We have 17 crystals of space group Pmm2 and want one whose maximum zone-centre phonon frequency without LO shift is 541.2 cm⁻¹, plus or minus 20.0 cm⁻¹. One candidate at a time, we calculate it with PET-OMat-S in UPET. Earlier calculations give us the mean nearest-neighbour distance for each candidate. They are collected here:

```
candidate,mean nearest-neighbour distance (Å)
TaAgIrMo,2.803
TiTa2NbN4,2.212
Nb3AlPtMo3,2.601
CuRu3,2.613
YScIn2N4,2.320
TiNbAl2Co4,2.504
Ga3In2BSb6,2.594
Ta3NbC4,2.270
MnFe2Ni5Pt4,2.566
AlGa5As3P3,2.430
VWC2,2.154
Ti2W2Si3Ge,2.621
AlCoNiPt,2.554
NbWCN,2.214
In2Co3Pd3Bi2,2.560
Co2Ni3Pd2Pt,2.566
CdSnSeS,2.683
```

For crystals of space group Pmm2, the mean nearest-neighbour distance and the maximum zone-centre phonon frequency without LO shift have mostly moved in opposite directions in earlier results: a larger mean nearest-neighbour distance, a lower maximum zone-centre phonon frequency without LO shift. That tells us where to look next.

First we calculate Ta3NbC4. The result is 662.6 cm⁻¹.

The value is above the target, so we move to YScIn2N4, with its larger mean nearest-neighbour distance of 2.320 Å. It gives 554.5 cm⁻¹.

This result falls within the tolerance, which makes this crystal the one being looked for.